The aim is to find the biaxial strain in the (001) plane at which Sr3HfSnO7 (I4mm) attains a volume per atom of 14.749 Å³, to within 0.030 Å³. Calculations with PBEsol in VASP provide the answer. Runs are available at 0, +0.75, +1.5 and +2.25 % and at no other settings.

The first run, at 0 %, gives 14.342 Å³. The value so far is too low. Since stretching a crystal usually gives it more volume, the search moves to +1.5 %, which gives 14.649 Å³. A linear estimate places the target at about +1.99 %. Taking the nearest available setting, +2.25 %, we obtain 14.805 Å³. The neighbouring settings +1.5 % and +2.25 % give results on either side of 14.749 Å³, but neither falls within the tolerance. The closer of the two is +2.25 %, with 14.805 Å³. A straight line between the two results reaches the target at about +1.98 %.

For reference, the table below gives the full sequence of runs described so far.

| strain (%) | volume per atom (Å³) |
|---|---|
| 0 | 14.342 |
| 1.5 | 14.649 |
| 2.25 | 14.805 |